Finding the pressure that gives GeSn (I-4m2) the wanted lattice parameter c

Using LDA in SIESTA 5.4.2, we look for the pressure at which the lattice parameter c of GeSn (I-4m2) equals 3.04 Å to within 0.01 Å. Keep in mind that calculations are available only at 0, 2, 4 and 6 GPa, so the answer has to be one of these settings.

The first run, at 4 GPa, gives 2.98 Å. So far the result is too low. Recall that pressure usually shortens the lattice parameters. Following that, we try 2 GPa next and obtain 3.01 Å. From the last two runs, a linear estimate gives roughly 0.0 GPa. The closest available choice is 0 GPa, where we find 3.04 Å. The target is met within the tolerance, and the search is complete.

The table below lists all runs described above, in the order in which they were made.

\begin{tabular}{lr}
\hline
pressure (GPa) & c (Å) \\
\hline
4 & 2.98 \\
2 & 3.01 \\
0 & 3.04 \\
\hline
\end{tabular}